Calculations with PBEsol in VASP serve to locate the biaxial strain in the (0001) plane at which SiSnC2 (P3m1) reaches a minimum direct gap of 2.081 eV, within 0.010 eV. Only the settings -2.25, -1.5, -0.75 and 0 % were available for the runs.

A first run is made at 0 % and gives 2.294 eV. Starting at the edge of the range produced a result that was too high. The search therefore continues on the one remaining side with -1.5 %, for which the calculation gives 2.171 eV. A straight line through the last two runs reaches the target at about -2.60 %. The nearest available setting is -2.25 %, which gives 2.078 eV. The run at -2.25 % gives 2.078 eV, which meets the target of 2.081 eV, after three runs in all.